Task: find the strain along [0001] under uniaxial stress that gave ScAl2InN4 (P3m1) a mean nearest-neighbour distance of 1.9571 Å, to within 0.0005 Å. The calculations were done with PET-OMat-S in UPET. Calculations were limited to the settings -3, -2, -1 and 0 %.

The search started with a run at 0 %, which gave 1.9610 Å.

Given a value that was too high, and given that stretching a crystal usually moves its atoms apart, the search moved to −2 %. The calculation returned 1.9544 Å.

According to a straight line through the two latest points, the target lay near −1.2 %. A run at −1 %, as close to this as possible, gave 1.9574 Å.

The result was close enough to 1.9571 Å, within the tolerance, and the search stopped here.